Among 12 films with (10-10) faces, I want one whose ionisation energy is 6.44 eV, within 0.05 eV. I run HSE06@PBE in GPAW 26.7.0, one candidate after another. Structural relaxation was done separately, with r2SCAN. Known band gaps of the candidates, from earlier calculations:

```
candidate        crystal structure    film  band gap (eV)
HgSe(10-10)                 P3_121   9.8 Å            1.9
Cd2SeS(10-10)               P6_3mc   3.7 Å            2.5
MgO(10-10)                wurtzite   5.7 Å            4.5
KAgBr2(10-10)                P-3m1  14.7 Å            3.4
ZnPbSeS(10-10)              P6_3mc   6.8 Å            2.7
CdS(10-10)                wurtzite   3.6 Å            2.9
Ga6SbAs5(10-10)               P31m   6.1 Å            1.3
CdPbSe2(10-10)              P6_3mc  11.0 Å            2.0
Cd3TeSe2(10-10)             P6_3mc   7.6 Å            1.8
BP(10-10)                 wurtzite  11.0 Å            1.3
BeS(10-10)                wurtzite  11.8 Å            4.5
YAuO2(10-10)              P6_3/mmc   6.1 Å            3.8
```

I rely on a trend seen in earlier results for films with (10-10) faces: a larger band gap usually means a higher ionisation energy.

Starting with Cd3TeSe2(10-10): 5.81 eV.

Below target. The next choice is KAgBr2(10-10), with a larger band gap of 3.4 eV, giving 6.43 eV.

This crystal meets the target. Done after two runs.